## Step by step: reaching a chosen mean nearest-neighbour distance in Mn2AlCo4Ge (P4/mmm) by changing the strain along [001] under uniaxial stress

At which strain along [001] under uniaxial stress does the mean nearest-neighbour distance of Mn2AlCo4Ge (P4/mmm) reach 2.462 Å, within 0.001 Å? We answer this with calculations using r2SCAN in VASP. Runs are available at -1.5, 0, +1.5 and +3 % and at no other settings.

The first run, at -1.5 %, gives 2.449 Å. A value that is too low can be corrected with some basic physics: stretching a crystal usually moves its atoms apart. So we move to 0 %. This gives 2.453 Å.

The straight line through our last two points crosses the target near +3.4 %. Running at +3 %, the closest setting, gives 2.462 Å. That result is close enough to 2.462 Å, and we can stop.